Target volume per atom for ScInN2 (R-3m) through adjustment of the biaxial strain in the (0001) plane

The target is a volume per atom of 11.449 Å³ for ScInN2 (R-3m), with a tolerance of 0.020 Å³. We vary the biaxial strain in the (0001) plane and calculate each setting with PBEsol in the unnamed plane-wave code. We can run the calculation at -2.4, -1.6, -0.8 and 0 %, and at no other setting.

The search begins at 0 %, with a result of 11.843 Å³. The result so far is too high, and stretching a crystal usually gives it more volume. On that basis the search continues with -1.6 %, which returns 11.572 Å³. A straight line through the last two runs reaches the target at about -2.33 %. The nearest available setting is -2.4 %, which gives 11.438 Å³. At -2.4 % we obtain 11.438 Å³, close enough to 11.449 Å³. That ends the search after three runs.